**Screening films with (110) faces for a target ionisation energy**

Among 10 films with (110) faces, one with an ionisation energy of 6.60 eV, within 0.10 eV, is sought. Calculations use PBE0@PBE in GPAW, one candidate per run. Geometries come from an earlier relaxation with r2SCAN.

The candidates and their band gaps, from earlier calculations:

\begin{tabular}{lrrr}
\hline
candidate & crystal structure & film & band gap (eV) \\
\hline
Al3As2P(110) & – & 12 Å, P at the surface & 2.341 \\
SiGeO4(110) & C222\_1 & 5.0 Å & 7.087 \\
Cs3AlF6(110) & Fm-3m & 6.5 Å & 7.497 \\
MgTe(110) & rock salt & 4.2 Å & 2.954 \\
Si3Sn(110) & C2/m & 3.9 Å, H-capped & 4.374 \\
KCl(110) & CsCl type & 7.9 Å & 6.161 \\
Cs2PtF6(110) & Fm-3m & 12.7 Å & 5.384 \\
Al3SbAs2(110) & – & 12 Å, Sb at the surface & 1.706 \\
Li2SiO3(110) & Cmc2\_1 & 14.0 Å & 6.584 \\
Ga2SeS(110) & Pmn2\_1 & 10.4 Å & 2.897 \\
\hline
\end{tabular}

For films with (110) faces, earlier results link a larger band gap to a higher ionisation energy in most cases. This trend guides which candidate comes next. Al3As2P(110) is calculated first and gives 6.16 eV. The value is too low. MgTe(110), whose band gap is larger at 2.954 eV, gives 5.83 eV. For MgTe(110), the result departs from the target despite its band gap. The search goes on. Si3Sn(110) follows, chosen for its larger band gap of 4.374 eV. Result: 6.54 eV. That meets the target within the tolerance. This crystal is the one sought, and the search ends here.